The search covers 10 crystals that contain scandium, looking for a band gap of 4.66 eV with a tolerance of 0.10 eV. Each candidate is calculated separately with r2SCAN in GPAW.

Values of the mean nearest-neighbour distance, known from earlier calculations, are given for each candidate in the table below.

\begin{tabular}{lrr}
\hline
candidate & structure & mean nearest-neighbour distance (Å) \\
\hline
ScAl2B5N8 & Cm & 1.654 \\
ScAlAu & P6\_3mc & 2.696 \\
ScCdS2Cl & P2/m & 2.558 \\
ScAl2InN4 & I-4m2 & 2.033 \\
ScAsO4 & I4\_1/amd & 1.772 \\
LuScAl2O6 & Fm-3m & 1.972 \\
BaSc2B2O7 & R32 & 1.619 \\
ScZn2Se3F & P-6m2 & 2.505 \\
YScInN3 & P3m1 & 2.318 \\
Li2ScSbS4 & C2/m & 2.637 \\
\hline
\end{tabular}

Within crystals that contain scandium, those with a larger mean nearest-neighbour distance have mostly shown a smaller band gap in earlier results, and the selection follows this rule. The first candidate is ScAl2InN4, with a band gap of 2.37 eV. The value is too low, which points to a smaller mean nearest-neighbour distance. The next candidate, BaSc2B2O7 at 1.619 Å, gives 4.63 eV. The search therefore ends here, with this crystal as the one sought.